## Cd2SeSO8 (Amm2): in-plane stress against biaxial strain in the (001) plane

Which biaxial strain in the (001) plane brings the in-plane stress of Cd2SeSO8 (Amm2) to -2.0 GPa? We accept results within 0.2 GPa. Each run is done with GPAW at the PBE level. The list of possible settings is fixed: -1.6, -0.8, +0.8 and +1.6 %. Runs at other settings are not possible.

We start at -0.8 %. The result is -0.9 GPa. The last result is too high. The relevant physics is that more stretching needs more tensile stress. -1.6 % lies on the side this suggests. Its result is -2.0 GPa. This matches -2.0 GPa within the tolerance. No further runs are needed.